Calculations with PBEsol in VASP were used to determine the pressure at which the lattice parameter b of Si3Ge2SnC2 (Amm2) reaches 6.329 Å, within 0.005 Å. No settings other than 0, 1.5, 3 and 6 GPa were considered in the calculations.

At 0 GPa, the first run yields 6.357 Å. The next run used 1.5 GPa, which gave 6.331 Å. This setting was chosen on the side indicated by physics, since pressure usually shortens the lattice parameters and the preceding value was too high. The deviation from the target is within the tolerance. The search was therefore closed.